Target: an ionisation energy of 8.479 eV, within 0.090 eV. Candidates: 10 films that contain oxygen. Each is calculated in turn with WC, using SIESTA 5.4.2. The crystal structures were relaxed beforehand with r2SCAN.

From earlier calculations, the candidates have the following band gaps:

```
candidate       crystal structure    film  band gap (eV)
Ba2YNbO6(110)               Fm-3m  11.9 Å          2.844
GaInO3(11-20)                 R3c   7.9 Å          1.365
LiTaO3(11-20)                 R3c  10.4 Å          3.454
MgTi2O5(001)                 Cmcm  15.0 Å          2.197
MgZnO2(010)                Pmc2_1  16.8 Å          1.781
Sr2GaSbO6(100)               I4/m   8.3 Å          1.093
SiO2(101)                P4_12_12   8.2 Å          5.683
ScTaO4(010)                  P2/c   5.7 Å          4.045
ZrGeO4(001)                I4_1/a  10.5 Å          3.734
Li2TiO3(010)                 C2/c  12.8 Å          1.893
```

Guide: among films that contain oxygen, earlier results link a larger band gap with a higher ionisation energy in most cases.

Starting with Sr2GaSbO6(100), the calculation gives 5.789 eV.

To raise the result, the next crystal has a larger band gap: ScTaO4(010), 4.045 eV, giving 7.008 eV.

The result is below the target. A larger band gap is needed, so SiO2(101) (5.683 eV) comes next and gives 8.511 eV.

The search is over: this is the crystal sought. Total: three runs.